**Matching a wanted formation energy within crystals of space group C2/m**

The goal is a crystal with a formation energy of -1.379 eV/atom. A deviation of up to 0.100 eV/atom is accepted. There are 14 crystals of space group C2/m to choose from. We calculate them one by one with PBE in Quantum ESPRESSO. The mean nearest-neighbour distance of each candidate is known from earlier calculations. The values are listed below.

```
candidate   mean nearest-neighbour distance (Å)
ZrCS                                      1.918
Hf2SiGeO8                                 1.884
NaSc2CuO4                                 1.988
Ta2WMo2                                   2.759
Y6AlGaN8                                  2.338
Sc2Ge2O7                                  1.825
Y2ScInN4                                  2.343
TaNbC2                                    2.229
Ni3Cu5Pt2                                 2.558
Zr5NbN6                                   2.264
TlBiSeS                                   2.985
Ta3CrMo2N6                                2.161
Sr2ZrRuO6                                 2.123
Zr2Hf3                                    3.141
```

The choice follows a trend seen in earlier results for crystals of space group C2/m. Those with a larger mean nearest-neighbour distance mostly have a higher formation energy. For Zr5NbN6, the first candidate, the formation energy is -1.636 eV/atom. Too low. The next candidate should have a larger mean nearest-neighbour distance. Y2ScInN4, at 2.343 Å, gives -1.230 eV/atom. From the last two results, a linear estimate gives a mean nearest-neighbour distance of about 2.314 Å. Among the remaining crystals, Y6AlGaN8 is nearest, at 2.338 Å. The calculation gives -1.332 eV/atom. This meets the target of -1.379 eV/atom, so the search ends here.